Task: find the thickness of a film with (110) faces at which the electron affinity of Ba3ZnN2O (P4/mmm) reaches 1.38 eV, within 0.01 eV. Calculations with HSE06 in the unnamed plane-wave code answer this. The available settings are limited to 5.7, 8.6, 11.5 and 14.4 Å. No other values can be run.

A first calculation at 14.4 Å yields 1.55 eV. The first run already used a setting at the end of the range, and its value came out too high. That leaves only the settings on one side of it, so the next run uses 8.6 Å. It gives 1.38 eV. With this result inside the tolerance, the search ends. It took two runs.